**The mean nearest-neighbour distance of BaClF (P4/nmm) as a function of pressure: work so far**

For BaClF (P4/nmm), the task is to tune the pressure until the mean nearest-neighbour distance is 2.773 Å, within 0.004 Å. Each setting is calculated with r2SCAN in GPAW. The setup allows runs at 0, 1.5, 3 and 4.5 GPa only, and nothing in between.

The search begins at 0 GPa, with a result of 2.853 Å.
Our current value was too high. Physics helps here: pressure usually brings the atoms closer together. That fixes the side of the next setting, 1.5 GPa, and the run there gave 2.823 Å.
The last two runs define a straight line that crosses the target at about 4.0 GPa. At 4.5 GPa, the closest setting we can use, the result is 2.776 Å.
This result is inside the tolerance, so the search is complete.